## Selecting among crystals that contain gallium by bulk modulus

Target: a bulk modulus of 86 GPa, within 5 GPa, among 11 crystals that contain gallium. Each candidate is calculated with PBEsol in the unnamed code, one after the other.

The following table lists the formation energy for each candidate, taken from earlier calculations.

```
candidate   structure  formation energy (eV/atom)
AlGa2Sb3       C222_1                     -0.1196
Y3GaO           Pm-3m                     -1.5062
GaInTe5           I-4                     -0.2008
AlGa2Cu3O6       C2/m                     -1.6180
Ga2GeO5          C2/c                     -1.8188
AlGa3InP5         R3m                     -0.3816
AlGa2InSb4       Amm2                     -0.0941
Gd3GaO6            R3                     -3.0418
ScGa5N6          P3m1                     -0.7431
AlGaBP3          P3m1                     -0.2366
AlGa5SbAs5       P3m1                     -0.2706
```

Among crystals that contain gallium, a higher formation energy mostly goes with a lower bulk modulus, according to earlier results. This guides the choice of candidates.

The first run, for AlGa2Sb3, yields a bulk modulus of 53 GPa.

Since the value is below the target, a crystal with a lower formation energy is chosen next. This is AlGa3InP5, at -0.3816 eV/atom, and it gives 80 GPa.

To raise the result, the search moves to a lower formation energy, choosing ScGa5N6 (-0.7431 eV/atom). Its result is 177 GPa.

Result of the search: no match. Over three runs, the computed values together with the search rule have placed the expected formation energy between -0.7431 eV/atom and -0.3816 eV/atom, and no untried candidate is in that range. The closest value obtained is 80 GPa for AlGa3InP5.